Which of the crystals that contain calcium has the wanted lattice thermal conductivity at 300 K?

To find which of 13 crystals that contain calcium has a lattice thermal conductivity at 300 K of 7.1 W/(m K) within 0.3 W/(m K), we run PET-OMAD-S calculations in UPET, one candidate at a time. From earlier calculations, we have the following values of transverse speed of sound for the candidates.

```
candidate  structure  transverse speed of sound (km/s)
Ca2ZnN2       I4/mmm                             3.404
CaF2        fluorite                             3.651
Ca3SbN         Pm-3m                             3.737
Sr2CaSe3       P-3m1                             2.533
Ca2MgTe3       P-3m1                             2.418
Sr2CaO3        P-3m1                             3.603
CaCd3F8        Pm-3m                             2.356
CaMg2As2       P-3m1                             3.228
Ca2AsI          R-3m                             2.225
Ca3BiN         Pm-3m                             3.198
Sr2CaTe3       P-3m1                             2.150
Ca2MgS3        P-3m1                             3.886
CaS        rock salt                             3.870
```

Earlier results for crystals that contain calcium show that those with a higher transverse speed of sound mostly have a higher lattice thermal conductivity at 300 K, which helps guide the choice here. The first candidate is Ca2AsI, with a lattice thermal conductivity at 300 K of 1.8 W/(m K). That is too low, so we turn to a crystal with a higher transverse speed of sound: Sr2CaSe3, whose transverse speed of sound is 2.533 km/s. It gives 7.1 W/(m K). This is the crystal we were looking for, so the search stops here.